# Finding the right biaxial strain in the (010) plane for the volume per atom of WMo3Se8 (Pmm2)

The aim was a volume per atom of 19.510 Å³ for WMo3Se8 (Pmm2), within 0.040 Å³, by adjusting the biaxial strain in the (010) plane. All runs were CHGNet 0.3.0+D3(BJ) calculations in the chgnet package. We can run at -1.5, -0.75, 0, +0.75 and +1.5 %, but not at anything in between or beyond those.

Starting at +1.5 %, I obtained 20.184 Å³.

So far the value had come out too high. As stretching a crystal usually gives it more volume, the sensible next step was 0 %, and that run gave 19.830 Å³.

Going by a straight line through the two most recent runs, the target should lie near -1.36 %. I used the nearest available setting, -1.5 %, which gave 19.483 Å³.

That falls within the tolerance, so no further runs were needed.